The aim is to find the biaxial strain in the (100) plane at which the band gap of Ba2HfS4 (I4/mmm) reaches 0.81 eV within 0.01 eV. Each run uses PBE in CP2K. Only the settings -1.5, -0.75, 0, +0.75 and +1.5 % are available for calculation.

Starting at +1.5 %, the result is 0.93 eV. At the starting setting, which lies at one end of the range, the value came out too high. All remaining candidates lie on one side of this setting. Of these, 0 % was run next. Its result is 0.87 eV. From a straight line through the last two results, the target lies at about -1.50 %. The next run is at -1.5 % and gives 0.81 eV. This result matches the target of 0.81 eV within the tolerance. The search ends here, after three runs.